## Tuning the mean nearest-neighbour distance of InMo3Se3 (P6_3/m) by varying the biaxial strain in the (0001) plane

For InMo3Se3 (P6_3/m), which biaxial strain in the (0001) plane gives a mean nearest-neighbour distance of 2.6662 Å, to within 0.0010 Å? Calculations with PBEsol, run in GPAW, will tell us. Calculations are possible at -3, -2, -1 and 0 %, but not at any setting in between.

Starting at -1 %, we obtain 2.6827 Å.
At this stage the value is too high. We know that stretching a crystal usually moves its atoms apart, so we move to -3 % and obtain 2.6662 Å.
This is within the tolerance, so the search stops here.